We look for a crystal among 14 films that contain magnesium with an ionisation energy of 10.09 eV. A result within 0.20 eV counts. Each candidate is calculated on its own with HSE06@PBE in GPAW. The crystal structures were relaxed with r2SCAN before these calculations.

Earlier calculations give the band gap for each candidate. They are listed in the table below.

| candidate | crystal structure | film | band gap (eV) |
|---|---|---|---|
| Sr4MgZnN4(100) | Cmmm | 5.4 Å | 1.151 |
| MgF2(001) | Pa-3 | 4.9 Å | 8.073 |
| MgBe2As2(11-20) | P-3m1 | 11.3 Å | 1.384 |
| LiMgAs(110) | half-Heusler | 11.0 Å | 2.061 |
| MgZn2Te3(11-20) | P3m1 | 4.4 Å | 3.338 |
| Mg2Cd2HgTeSe4(100) | C2 | 4.8 Å | 2.100 |
| MgZn2O3(010) | Imm2 | 4.8 Å | 3.561 |
| MgCd2Te2Se(010) | Cm | 4.5 Å | 3.032 |
| Mg3P2(111) | Pn-3m | 6.9 Å | 2.110 |
| MgHgSe2(11-20) | R3m | 10.7 Å | 1.905 |
| MgPbSeS(11-20) | P-6m2 | 5.9 Å | 1.197 |
| MgGeO3(001) | Pnma | 5.0 Å | 3.929 |
| MgTaNbO6(100) | P-42_1m | 4.7 Å | 5.054 |
| MgZnTe2(11-20) | R3m | 4.4 Å | 3.410 |

Earlier results for films that contain magnesium show a trend. Those with a larger band gap mostly have a higher ionisation energy. I used this to choose the next candidate.

The search begins with MgZn2O3(010). Its ionisation energy is 7.27 eV. The value is too low, so the next crystal needs a larger band gap. We try MgTaNbO6(100) (5.054 eV) and get 9.18 eV. Since the result is too low, we look for a larger band gap. MgF2(001) has 8.073 eV. Its result is 10.13 eV. This is within the tolerance of the target. So this is the crystal we were looking for.